We searched for the pressure that gave RbI (rock salt) a mean nearest-neighbour distance of 3.6075 Å, within 0.0060 Å. The calculations used r2SCAN in VASP 6.6.1. Runs were possible only at 0, 0.5, 1 and 1.5 GPa.

First we tried 1.5 GPa. That gave 3.5755 Å.

We had a value that was too low. The physics was clear: pressure usually brings the atoms closer together. So 0.5 GPa came next. Its result was 3.6521 Å.

A linear estimate put the target at about 1.08 GPa. The next run used 1 GPa, the nearest setting. Result: 3.6108 Å.

The result was close enough to the target of 3.6075 Å. The search ended after three runs.